At which share of Cl replaced by I does CsCl (CsCl type) have a longitudinal speed of sound of 2.80 km/s, to within 0.03 km/s? We address this with PBEsol calculations in Quantum ESPRESSO. Runs were possible only at the settings 0, 25, 50, 75 and 100 %.

The first run, at 25 %, gives 2.60 km/s. The target is higher than this. A second point at 50 % is taken to find the direction. It returns 2.44 km/s. The result moved away from the target. We switch to 0 %, on the opposite side. This gives 2.81 km/s. The result falls within the tolerance. In total, the search took three runs. An interpolation between the runs places an exact value of 2.80 km/s near 1.2 %.